### Selecting from crystals that contain oxygen by effective electron mass

Using VASP with SCAN, we screen 11 crystals that contain oxygen one by one for an effective electron mass of 1.56 mₑ within 0.05 mₑ. Before these calculations, each structure was relaxed with r2SCAN. Previously calculated band gaps of the candidates are given below.

| candidate | structure | band gap (eV) |
|---|---|---|
| K2TeOF4 | Cmcm | 5.345 |
| SiGe2SnO8 | Pmmn | 2.447 |
| Hf3SnO8 | P-4m2 | 3.238 |
| MgZrAl2O6 | R32 | 4.358 |
| Sr2TiPbO6 | P4/mmm | 0.540 |
| Ga2O3 | C2/m | 2.811 |
| ZrSi2GeO8 | P3m1 | 4.743 |
| BaSrZr2O6 | P4/mmm | 3.788 |
| Lu2Si2O7 | C2/m | 5.164 |
| BaTiO3 | I4/m | 2.864 |
| Si3GeO8 | P312 | 5.269 |

For crystals that contain oxygen, earlier results link a larger band gap mostly to a larger effective electron mass. This guides the selection.

1. Lu2Si2O7 is tried first, with an effective electron mass of 0.47 mₑ.
2. The result falls short of the target. Next is K2TeOF4, with a larger band gap of 5.345 eV, which yields 1.59 mₑ.

This crystal meets the target of 1.56 mₑ, ending the search after two runs.